**Screening of crystals of four elements for bulk modulus**

The objective is to find, among 12 crystals of four elements, a crystal whose bulk modulus is 29 GPa within 6 GPa. Each candidate is calculated separately with PET-OMat-S in UPET 0.3.1.

The following table summarises the mean nearest-neighbour distance of the candidates, taken from earlier calculations.

| candidate | structure | mean nearest-neighbour distance (Å) |
|---|---|---|
| AlGa2P2N | P3m1 | 2.1539 |
| TaNbAl2O8 | Cm | 1.8803 |
| KIn2AsC | P4mm | 2.5505 |
| LaZn2AlAs | P4/nmm | 2.6966 |
| Ta3NbW2C6 | P-62m | 2.2351 |
| NiPtSiGe | Pmm2 | 2.3771 |
| HfTi2NbO8 | C222 | 1.9985 |
| TaVMo2P4 | Pmm2 | 2.4493 |
| Na4Au3PdPb4 | C222 | 2.9558 |
| MnFe4Pd3Pt2 | Pm | 2.6660 |
| AlHgSbS | R3m | 2.4846 |
| Li2Mg2BiAs | P2_1/m | 2.7386 |

For crystals of four elements, earlier results indicate that the bulk modulus is mostly lower where the mean nearest-neighbour distance is larger. This trend is used to select the next candidate. Starting with HfTi2NbO8, the calculation yields a bulk modulus of 177 GPa. To lower the result, the next crystal has a larger mean nearest-neighbour distance: KIn2AsC, at 2.5505 Å. Its calculation gives 28 GPa. This crystal matches the target of 29 GPa within the tolerance. The search ends after two runs.